Among 13 crystals of two elements, one with a basal-plane phonon-limited resistivity at 300 K of 7.8 μΩ cm is sought. The tolerance is 1.0 μΩ cm. Calculations run one by one with the unnamed code and PBEsol.

Earlier calculations give the Drude plasma energy of each candidate. The table lists these values.

\begin{tabular}{lrr}
\hline
candidate & structure & Drude plasma energy (eV) \\
\hline
Ti2Cu & I4/mmm & 3.617 \\
NbMo2 & I4/mmm & 7.457 \\
W2P3 & P-6m2 & 3.228 \\
NiSb & NiAs type & 6.356 \\
RuO2 & rutile & 3.650 \\
LaGa2 & I4\_1/amd & 3.773 \\
PtRu5 & R32 & 5.884 \\
Li3Zn2 & R-3m & 6.471 \\
AlRh & NiAs type & 6.634 \\
WSi2 & I4/mmm & 2.769 \\
CuPt3 & P-6m2 & 7.415 \\
NbP & WC type & 2.274 \\
CaPd5 & P6/mmm & 5.081 \\
\hline
\end{tabular}

For crystals of two elements, the Drude plasma energy and the basal-plane phonon-limited resistivity at 300 K tend to move in opposite directions. A higher Drude plasma energy usually means a lower basal-plane phonon-limited resistivity at 300 K. The search uses this pattern.

First, AlRh is calculated. It gives 11.0 μΩ cm. This is above the target. The next candidate should have a higher Drude plasma energy. The choice is CuPt3 (7.415 eV), which gives 7.1 μΩ cm. The crystal matches the target within the tolerance. No further candidates are needed.